Matching a required volume per atom within crystals that contain yttrium

Candidates are taken from 13 crystals that contain yttrium and calculated one by one with VASP at the PBEsol level, until one has a volume per atom within 0.500 Å³ of 15.532 Å³.

Mean atomic mass is already known for each candidate:

```
candidate      structure  mean atomic mass (u)
Y2Sc4GaInN8           Pm                  40.9
YIn3          Cu3Au type                 108.3
YPt2         cubic Laves                 159.7
KYTi2O6            I-42m                  32.0
YGaGe              P-62m                  77.1
Y2Ga3N5           I4/mmm                  45.7
Y2GaIn3N6             Cm                  56.3
Y5Pt2Bi           I4/mcm                 130.5
Y2PdPtBi2            R3m                 149.5
YMn2Si2           I4/mmm                  51.0
YTlS2               R-3m                  89.4
Y4SbAsS3           P-6m2                  72.1
NaYSn2O6          P4/mmm                  44.5
```

For crystals that contain yttrium, earlier results indicate that the volume per atom is mostly larger where the mean atomic mass is higher. Candidates are selected accordingly.

KYTi2O6 is calculated first. Result: 11.293 Å³. The value is too low. Y2GaIn3N6, whose mean atomic mass is higher at 56.3 u, is calculated next and gives 15.463 Å³. The result matches 15.532 Å³, so this crystal is the one sought. The search ends after two runs.